Tuning the band gap of PtSnS4 (single layer) through the biaxial strain in its plane

Using CP2K 2026.2 and PBEsol, we look for the biaxial strain in its plane at which the calculated band gap of PtSnS4 (single layer) equals 1.23 eV, allowing a deviation of 0.01 eV. You are limited to the settings -1, 0, +1 and +2 %, and no runs can be made at values in between.

We begin with a run at 0 %, which gives 1.28 eV.

This is too high, and from a single run we cannot tell which way to go, so we make a second run at +1 %. It gives 1.32 eV.

Fitting a straight line through the last two runs, we expect the target at about −1.2 %, so the next run is at −1 %, the nearest possible setting. It gives 1.23 eV.

This result is within the tolerance, which completes the search.